The mean nearest-neighbour distance of FeNiRu2 (C2/m) was to be brought to 2.50 Å, within 0.01 Å, by choosing the biaxial strain in the (001) plane. Each run used PBEsol in VASP 6.6.1. Runs were possible only at -2.4, -1.2, 0, +1.2 and +2.4 %.

A first calculation at 0 % returned 2.54 Å. The value so far was too high. Since stretching a crystal usually moves its atoms apart, the next run used -1.2 %, which gave 2.52 Å. From a straight line through the last two points, the target lay at about -2.4 %. A run at the nearest available setting, -2.4 %, returned 2.50 Å. That met the target of 2.50 Å within the tolerance, which closed the search.